For FeCoNiPt (Pmmm), the biaxial strain in the (001) plane is varied until the density reaches 13.116 g/cm³ within 0.006 g/cm³. All runs use EAM in LAMMPS. Runs are available only at the following settings: -1, -0.5, 0, +0.5 and +1 %.

A first calculation at 0 % gives 13.046 g/cm³. -1 % is chosen next because the value is too low and stretching a crystal usually lowers its density. The calculation returns 13.116 g/cm³. This is within the tolerance of the target, and the search ends after two runs.